**Matching a target minimum direct gap within crystals that contain gallium**

A crystal is sought among 10 crystals that contain gallium whose minimum direct gap lies within 0.100 eV of 0.875 eV. The candidates are calculated in turn with HSE06, run in the unnamed plane-wave code. All calculations used structures previously relaxed with PBEsol.

The following table gives the known mean atomic mass of every candidate.

```
candidate         mean atomic mass (u)
ScAl2GaO6 (R3)                    26.5
AlGa3In2As6 (Cm)                  76.3
Ga5SbAs3P (R3m)                   72.6
Al4GaP5 (R3m)                     33.3
Ga3AlN4 (R-3m)                    36.5
Ga2AsP (P3m1)                     61.3
AlGa2BiO6 (Cm)                    47.1
Ga4InAs5 (R3m)                    76.8
GaIn3N4 (R3m)                     58.8
Ga3Sb2As (I-4m2)                  87.9
```

For crystals that contain gallium, earlier results suggest that a higher mean atomic mass usually comes with a smaller minimum direct gap, so the choice follows that trend. The first candidate is AlGa3In2As6. Its minimum direct gap comes out as 1.026 eV. The value is too high. Moving to a higher mean atomic mass, we calculate Ga4InAs5, whose mean atomic mass is 76.8 u, and obtain 0.863 eV. Since this value is within the tolerance of the target, the crystal is the one sought, found after two runs.